The aim is to find which of 12 films with (110) faces has an ionisation energy of 6.3 eV, within 0.1 eV. The ionisation energy is calculated for one candidate at a time with LDA in VASP. All structures had previously been relaxed with PBEsol.

Earlier calculations provide the band gap of all candidates. They are collected in the table below.

| candidate | crystal structure | film | band gap (eV) |
|---|---|---|---|
| SiGeO4(110) | C222_1 | 15.0 Å | 3.88 |
| Li3ICl2(110) | I4/mmm | 13.7 Å | 4.53 |
| LiAsSe2(110) | C2/m | 10.8 Å | 0.47 |
| CdCN2(110) | I-42d | 13.8 Å | 2.08 |
| CuCl(110) | zinc blende | 9.4 Å | 1.13 |
| Th5Si5Se4O16(110) | – | 13 Å, Se at the surface | 1.50 |
| SiGe(110) | zinc blende | 9.8 Å, H-capped | 0.98 |
| Mg3ZnO4(110) | P4/mmm | 10.6 Å | 2.45 |
| HfTiO4(110) | Pmc2_1 | 10.7 Å | 3.07 |
| Rb4HCl3(110) | P4/mmm | 16.1 Å | 2.77 |
| Y2Si2O7(110) | C2/m | 16.1 Å | 4.16 |
| SrSe(110) | rock salt | 19.7 Å | 1.62 |

Among films with (110) faces, a larger band gap has mostly gone with a higher ionisation energy in earlier results. The choice of candidates follows this trend.

The first calculation, for SiGe(110), yields an ionisation energy of 4.6 eV. The value falls short of the target, so the search moves to a larger band gap. Rb4HCl3(110), at 2.77 eV, gives 4.1 eV. The result for Rb4HCl3(110) moved away from the target, against the rule of thumb, so band gap alone does not decide the outcome. The search continues. Since the value is below the target, a crystal with a larger band gap is chosen next. This is Li3ICl2(110) (4.53 eV), which gives 6.3 eV. Li3ICl2(110) meets the target with 6.3 eV, after three runs in total.